Problem: find one of 13 crystals that contain arsenic with a band gap of 2.547 eV, allowing 0.090 eV. Calculations use B3LYP in VASP, one candidate at a time. Structural relaxation was carried out separately, with PBEsol, prior to these calculations.

The mean atomic mass is already known for each candidate:

```
candidate              mean atomic mass (u)
Al6Sb2As3P (Cm)                       55.10
TaNb3As2P2 (Cm)                       83.93
AlGaAsP (Pmm2)                        50.65
CsLuScAsC (P4mm)                      87.95
AlInAsP (Pm)                          61.92
K3Cu3As2 (R-3m)                       57.22
Li3As (P6_3/mmc)                      23.94
TiCoAs (half-Heusler)                 60.57
Al4AsP3 (Amm2)                        34.47
In2SbAs (P-4m2)                      106.58
Al2In2SbAsP2 (Pm)                     67.78
BiAsO4 (P2_1/c)                       57.98
CsLuScAsC (P4_2mc)                    87.95
```

Among crystals that contain arsenic, a higher mean atomic mass mostly goes with a smaller band gap, according to earlier results. The search uses this rule.

Start with TiCoAs. The result is 2.269 eV. The result falls short of the target. We therefore choose Al6Sb2As3P, whose mean atomic mass is lower (55.10 u), and obtain 2.363 eV. A straight line through the last two results puts the target at a mean atomic mass of about 44.39 u. Of the remaining candidates, AlGaAsP comes nearest (50.65 u). It gives 2.534 eV. The condition is satisfied, and the search is complete after three runs.